# Locating the share of In replaced by Al at which GaIn2As3 (Imm2) attains a target volume per atom

This study identifies, by calculation, the share of In replaced by Al required for the volume per atom of GaIn2As3 (Imm2) to equal 24.040 Å³ within 0.200 Å³. All runs use PET-OMat-S as implemented in UPET. The settings considered here are limited to 0, 25, 50, 75 and 100 %.

The first calculation, at 75 %, gives 24.543 Å³. With the result too high and only one point available, the trend cannot be inferred, so we also calculate at 50 %, obtaining 25.485 Å³. From a linear estimate through the last two points, the target should lie at roughly 88 %. At 100 %, the closest available setting, we obtain 23.630 Å³. The search terminates without success. The settings 75 % and 100 %, which are neighbours in the available range, bracket 24.040 Å³ without either meeting the tolerance. Of these, 100 % comes closest, with 23.630 Å³, and linear interpolation suggests approximately 89 %.